Selecting one of the crystals with the rock-salt structure by its band gap

Target: a band gap of 4.98 eV, within 0.10 eV. Candidates: 11 crystals with the rock-salt structure. Each is calculated with PBE+D4 in the unnamed plane-wave code, one at a time.

Earlier calculations provide the volume per atom for all candidates. They are listed here.

```
candidate  volume per atom (Å³)
MgSe                       20.2
BiTe                       32.8
VN                          8.5
CdO                        13.2
MgS                        17.3
SnO                        16.3
NbC                        11.1
SnTe                       31.3
TiC                        10.0
RbCl                       36.2
CaO                        13.8
```

For crystals with the rock-salt structure, a larger volume per atom mostly goes with a larger band gap. The choice of candidate follows this. NbC is calculated first. The band gap is 0.00 eV. The result falls short of the target. We move to RbCl, with a larger volume per atom of 36.2 Å³, and get 4.95 eV. That is within the tolerance, so this crystal is the one sought. The search took two runs.